This search asks which of 9 crystals that contain tin reaches a maximum lasting d-shell moment of 3.85 μB, within 0.10 μB. The maximum lasting d-shell moment is computed for a single candidate at each step, with PBEsol+DMFT in w2dynamics. All calculations start from structures relaxed earlier with r2SCAN. The calculations assume a paramagnet at 600 K.

For each candidate, the maximum instantaneous d-shell moment is known from earlier calculations and appears below.

```
candidate   structure  max. instantaneous moment of a d shell (μB)
FeRu5Sn6         C2/m                                         2.77
V6AlSn           Pm-3                                         1.95
TiZn2SnO6          R3                                         1.16
MnNi6Sn         Fm-3m                                         3.82
MnNi6Sn        P4/mmm                                         3.65
SrCaNi8Sn4       I422                                         0.96
VSnO4            Cmmm                                         1.54
NiCuAu2Sn4       C2/m                                         0.95
MnAu2Sn       Heusler                                         3.92
```

Earlier results give us a hint for crystals that contain tin. Those whose maximum instantaneous d-shell moment is larger mostly have a maximum lasting d-shell moment that is larger, so we pick candidates with that in mind. We start with MnNi6Sn (Fm-3m), whose maximum lasting d-shell moment comes out as 3.69 μB. That is too low, so the next candidate should have a larger maximum instantaneous d-shell moment: MnAu2Sn, with 3.92 μB. It gives 3.85 μB. That matches the target of 3.85 μB, so this is the crystal we were looking for, found after two runs.